Runs with G0W0@PBE in ABINIT are used to find the biaxial strain in the (001) plane at which AlAs (zinc blende) reaches a minimum direct gap of 2.798 eV. A deviation of up to 0.006 eV is accepted. These calculations start from structures relaxed with PBEsol. Calculations are available only at -3, -2, -1 and 0 %.

At 0 %, the first run gives 2.706 eV. The first run used an extreme setting. Its value was too low. Only settings on one side remain. The next run uses -2 %. It gives 2.797 eV. The result matches the target of 2.798 eV within the tolerance. No further run is needed.